The pressure at which P4S5 (P2_1/m) reaches the wanted lattice parameter c

Our aim was to tune the pressure until the lattice parameter c of P4S5 (P2_1/m) came within 0.010 Å of 6.594 Å. All runs were done in GPAW 26.7.0 with r2SCAN+D3(BJ). Only the settings 0, 1, 2 and 3 GPa were possible for the runs.

We started at 2 GPa and got 6.413 Å.

So far the value is too low. We know that pressure usually shortens the lattice parameters, so the next step was 1 GPa, which gave 6.487 Å.

A straight line through the last two runs reaches the target at about −0.4 GPa. The nearest setting we can use is 0 GPa, and it gives 6.594 Å.

That is within the tolerance, so the search stops here.